The question considered here is which of 11 crystals that contain oxygen reaches an effective electron mass of 0.86 mₑ to within 0.02 mₑ. Calculations in the unnamed code with r2SCAN address it, candidate by candidate. The minimum direct gap of each candidate is known from earlier calculations and is listed in the following table.

| candidate | minimum direct gap (eV) |
|---|---|
| Na2TaNbO6 (R3) | 3.29 |
| Ca2Hf2S3O3 (Fmm2) | 2.06 |
| TaNbH2O6 (R3) | 3.34 |
| Zr3HfO8 (R-3m) | 4.23 |
| TaAgO3 (cubic perovskite) | 2.67 |
| K2TaNbO6 (Cm) | 2.84 |
| KTaO3 (cubic perovskite) | 3.27 |
| Mg2ZnCdO4 (P3m1) | 1.25 |
| Lu2ScAlO6 (C2/m) | 4.54 |
| BaSO4 (Cmcm) | 6.44 |
| LuScB2O6 (R-3) | 5.03 |

Earlier results for crystals that contain oxygen show that those with a larger minimum direct gap mostly also have a larger effective electron mass. This tendency guides the choice of candidates here.

1. For Ca2Hf2S3O3, the first crystal considered, the effective electron mass comes out as 0.48 mₑ.
2. This value is too low, so a crystal with a larger minimum direct gap is considered next: TaNbH2O6, whose minimum direct gap is 3.34 eV. It gives 0.69 mₑ.
3. Linear estimation from the two latest results indicates a minimum direct gap of about 4.38 eV. Of those remaining, Zr3HfO8 (4.23 eV) is the nearest, and it gives 0.94 mₑ.

After three runs, the search ends without a match. The results so far, read together with the rule that guided the search, place the wanted crystal at a minimum direct gap between 3.34 eV and 4.23 eV. However, none of the remaining candidates falls within this interval. The closest result was that of Zr3HfO8, at 0.94 mₑ, against a target of 0.86 mₑ.